## Searching crystals of three elements for a target volume per atom

This record follows a search through 9 crystals of three elements for a volume per atom of 20.81 Å³, within 0.70 Å³. Each candidate is calculated in turn with PBE, using VASP 6.6.1.

The mean atomic mass of each candidate is already known and is listed below.

| candidate | mean atomic mass (u) |
|---|---|
| VAl2N3 (P2_1/m) | 24.49 |
| Ga2PdS2 (P-3m1) | 62.00 |
| PtSeS3 (R32) | 74.05 |
| Ga2SnTe2 (P-3m1) | 102.67 |
| Ca2Ge3N (P-4m2) | 52.01 |
| Y2Si2F (P4/mmm) | 50.60 |
| GaTeCl3 (cubic perovskite) | 60.73 |
| Ca2SnO3 (P6/mmm) | 41.14 |
| PdSn2Se5 (Cmcm) | 92.34 |

The choice is guided by what earlier results show for crystals of three elements: where the mean atomic mass is higher, the volume per atom is mostly larger as well.

For the first candidate, VAl2N3, the volume per atom comes out as 8.54 Å³.

Too low. Moving to a higher mean atomic mass, the search takes GaTeCl3, at 60.73 u, which returns 33.72 Å³.

Drawing a straight line through the last two results, we expect the target near a mean atomic mass of 42.15 u. Ca2SnO3, with 41.14 u, is the nearest remaining candidate and gives 16.46 Å³.

A straight line through the two latest results meets the target at a mean atomic mass of about 46.08 u, so the next candidate is Y2Si2F, at 50.60 u. It yields 20.50 Å³.

This crystal meets the target of 20.81 Å³, and the search stops after four runs.